Finding the biaxial strain in the (110) plane at which TaAgO3 (Fd-3m) reaches a target strain normal to the plane

The task is to bring the strain normal to the plane of TaAgO3 (Fd-3m) to 0.932 %, within 0.200 %, by changing the biaxial strain in the (110) plane. Each run is a PBE calculation in the unnamed plane-wave code. The available settings are -2.4, -1.2, +1.2 and +2.4 %. Runs at any other setting are not possible.

Our first calculation is at +1.2 %. It yields −0.895 %. So far the result is too low. Because a crystal that is stretched in a plane usually gets thinner across it, the next setting is −2.4 %. It gives 2.305 %. Fit a straight line to the last two points. It predicts the target at about −0.9 %. So we try −1.2 %, which gives 1.050 %. It is within the tolerance. So three runs were enough to reach the target.